The aim is to find, among 15 crystals of space group P4/mmm that contain sulfur, one with a formation energy of -0.23 eV/atom, within 0.05 eV/atom. Candidates are calculated one after the other with PBEsol in VASP.

The mean atomic mass of every candidate is already known and is listed below.

```
candidate,mean atomic mass (u)
Cd2SeS,83.96
Cd2TeS,96.12
ZnHgTeS,106.41
Zn4Bi2S,101.65
La2AlGaS6,56.69
MgPbS2,73.91
EuSnSO2,66.95
Li5AgSO2,22.96
CaSn3SeS3,71.42
KNaTa2S6,61.63
SnPbSeS,109.24
BaTi2Sb2S,84.77
HgPbTeS,141.86
RbCu4S3,54.48
Pb4TeSe2S,143.30
```

Previous results on crystals of space group P4/mmm that contain sulfur indicate that the formation energy is mostly higher when the mean atomic mass is higher. This trend directs the search. First, BaTi2Sb2S is calculated. Result: -0.99 eV/atom. The value is too low. The candidate HgPbTeS has a higher mean atomic mass, 141.86 u, and its result is -0.23 eV/atom. This matches -0.23 eV/atom within the tolerance. The search ends here.